# A screen of crystals that contain tungsten by density of states near the Fermi level

The search covers 14 crystals that contain tungsten, looking for a density of states near the Fermi level of 0.346 states/eV per atom with a tolerance of 0.020 states/eV per atom. Each candidate is calculated separately with PBE in VASP.

The table gives the known mean atomic mass of every candidate.

```
candidate   structure  mean atomic mass (u)
VWCO              R3m                    66
AlWCO            P3m1                    60
TiAl6W           C2/m                    49
Cr2WMoN4           Cm                    55
WMo              Ama2                   140
TiAl6W         P4/mmm                    49
TiW4             R-3m                   157
TiW              R-3m                   116
TaWMo            Cmmm                   154
Zr3Ru2WSi3       Amm2                    83
NiPtW2           C2/m                   155
Ti2V2WC5          R3m                    44
Nb3W4Mo          Cmm2                   139
NbW2Mo           Pmmm                   139
```

Among crystals that contain tungsten, a higher mean atomic mass mostly goes with a higher density of states near the Fermi level, according to earlier results. The search uses this trend to pick the next candidate.

For VWCO, the first candidate, the result is 0.492 states/eV per atom. A value that is too high calls for a lower mean atomic mass, so Ti2V2WC5, whose mean atomic mass is 44 u, is calculated next, giving 0.342 states/eV per atom. After two runs, Ti2V2WC5 gives 0.342 states/eV per atom and meets the target.